The density of ZnCd3Te2Se2 (Cmm2) was to be brought to 5.38 g/cm³, within 0.01 g/cm³, by choice of the biaxial strain in the (010) plane. The runs used PET-OMat-S in UPET 0.3.1. Only the settings -0.5, 0, +0.5 and +1 % were available for the runs.

At 0 %, the first run gave 5.41 g/cm³. With the value so far too high, the search moved to the side indicated by the physics, because stretching a crystal usually lowers its density. The run at +0.5 % gave 5.37 g/cm³. This was within the tolerance, and the search ended after two runs.